Target: a Fermi velocity of 4.416 ×10⁵ m/s ± 0.070 ×10⁵ m/s. Candidates: 9 crystals of space group R-3m that contain tellurium. Method: PBEsol, FLEUR MaX-R8.1, one candidate per run. The structures used here come from an earlier relaxation carried out with r2SCAN. Below is the known mean atomic mass of every candidate.

| candidate | mean atomic mass (u) |
|---|---|
| Cd2TeSe | 108 |
| In2TeSe | 109 |
| Sc2AsTe | 73 |
| Sc2GeTe | 73 |
| Sc2TeSe | 74 |
| ZnPbTe2 | 132 |
| MgZnTe2 | 86 |
| HgZnTe2 | 130 |
| ZnCdTe2 | 108 |

Among crystals of space group R-3m that contain tellurium, earlier calculations indicate that a higher mean atomic mass usually goes with a higher Fermi velocity, and the search is guided accordingly. Sc2TeSe is calculated first, giving a Fermi velocity of 3.221 ×10⁵ m/s. The result falls short of the target. The next candidate therefore has a higher mean atomic mass: MgZnTe2 (86 u), which gives 4.399 ×10⁵ m/s. This is the crystal that was sought, and the search ends.